Aim of this experiment: find the pressure that brings the density of states near the Fermi level of MnCoAs2 (Pmn2_1) to 0.814 states/eV per atom (tolerance 0.006 states/eV per atom). Method: PBEsol, as implemented in VASP. The crystal structures had been relaxed with PBE before these calculations. Each run must use one of the settings 0, 4, 8, 12 and 16 GPa. Other settings are not available.

The starting point is 12 GPa, with a result of 0.760 states/eV per atom. That is too low. With one run we cannot tell which way to go, so a second run is made at 8 GPa. It gives 0.783 states/eV per atom. A straight line through the two latest points gives about 2.6 GPa. We run the nearest available setting, 4 GPa, and get 0.812 states/eV per atom. That is close enough to the target, and no further run is needed.